Locating the strain along [111] under uniaxial stress at which ZnSe (zinc blende) attains a prescribed transverse strain

This section follows a search for the strain along [111] under uniaxial stress that gives ZnSe (zinc blende) a transverse strain of 0.382 %, within 0.050 %, the transverse strain being calculated with r2SCAN in VASP. The calculations, however, can be carried out only at the settings -2, -1, +1 and +2 %, and the answer must therefore be sought among these values.

We begin at -1 %, where the calculation gives 0.268 %.

It is known that a crystal that is stretched in one direction usually shrinks across it. With the current value too low, this fixes the side on which the search must continue, and the run with -2 % returned 0.535 %.

No available setting gives a result within the tolerance. The target 0.382 % falls between the results for the neighbouring settings -2 % and -1 %, yet both remain too far from it. Of these, -1 % comes closest, at 0.268 %. Interpolating linearly between them, the target would be reached near -1.4 %.